The task is to find the share of Ge replaced by Sn at which Si7Ge3C2 (Cm) has a mean nearest-neighbour distance of 2.1206 Å, give or take 0.0020 Å. We use r2SCAN in VASP 6.6.1 and try one setting after another. Only 0, 33.3, 66.7 and 100 % are available as settings for the runs, and any answer must be chosen from among them.

At 66.7 %, the starting point of the search, the result is 2.1378 Å. This is too high, but from a single run we cannot yet tell which way to go, so we make a second run at 0 %. It gives 2.0999 Å. The last two runs define a straight line that crosses the target at around 36 %. At 33.3 %, the closest setting to that, the result is 2.1204 Å. This is close enough to 2.1206 Å to count as a match, so no further runs are needed. In total we made three runs.